Our task is to find the share of Sb replaced by As at which Li3Sb (P6_3/mmc) has a density of 2.872 g/cm³, within 0.030 g/cm³. Calculations with PBEsol, run in GPAW, will answer it. Only the settings 0, 33.3, 50, 83.3 and 100 % are open to calculation, and no values in between can be tried.

Our first calculation is made at 0 %. It gives 3.050 g/cm³. An extreme setting was used first, and it produced a value above what we want. The search can only go one way from there. The next run, with 50 %, gives 2.795 g/cm³. The last two points, joined by a straight line, reach the target at about 35 %. At 33.3 %, the nearest setting, the result is 2.885 g/cm³. This result lies within the tolerance, which completes the search.